This search looks among 12 crystals of space group Pm for one whose minimum direct gap is 0.7 eV within 0.1 eV, calculating candidates one by one with HSE06@PBE in GPAW. Before these calculations, the structures had been relaxed with PBE. The table below gives the known mean atomic mass of each candidate.

```
candidate	mean atomic mass (u)
HfGe2N4	54.3
HfSn2N4	67.4
Mg3Zn4CdTe8	91.7
KLiTe2H2	50.5
Al3InN4	31.5
Si5Ge3	44.8
Al8As3P5	37.2
HfSi2N4	41.5
Zn3PbTe2Se2	102.1
SiGeSn2O8	38.8
ZnCd3Se2S2	78.1
Sb2As2Te5Se	111.0
```

Among crystals of space group Pm, a higher mean atomic mass has mostly gone with a smaller minimum direct gap in earlier results, which helped direct the search.

We begin with Al3InN4, which gives 3.2 eV.

Since the result lies above the target, we turn to a crystal with a higher mean atomic mass, namely Zn3PbTe2Se2 (102.1 u), which yields 1.7 eV.

With the result too high, the search moves to Sb2As2Te5Se, whose mean atomic mass of 111.0 u is higher, and obtains 0.7 eV.

The search thus ends with this crystal as the one that was sought.